Which of these 9 crystals of space group P6_3/mmc has an elastic constant C12 of 118.9 GPa, within 4.0 GPa? To find out, we calculate the elastic constant C12 candidate by candidate, with LDA in GPAW.

Earlier calculations provide the formation energy of every candidate, which we collect here.

```
candidate	formation energy (eV/atom)
NaAuSe	-0.53
BP	0.02
WS2	-1.05
TiBeSi	-0.59
BaLiAs	-1.02
KNbO2	-2.53
BaLiBi	-0.91
WSe2	-0.61
TaBeSi	-0.32
```

Earlier results for crystals of space group P6_3/mmc show that those with a higher formation energy mostly have a higher elastic constant C12. We use this to guide the choice of candidates.

For NaAuSe, the first crystal we calculate, the elastic constant C12 is 103.8 GPa. Since the value is too low, the next candidate should have a higher formation energy. We take TaBeSi, with -0.32 eV/atom, which gives 120.7 GPa. With 120.7 GPa, TaBeSi meets the target of 118.9 GPa. In total, two runs were needed.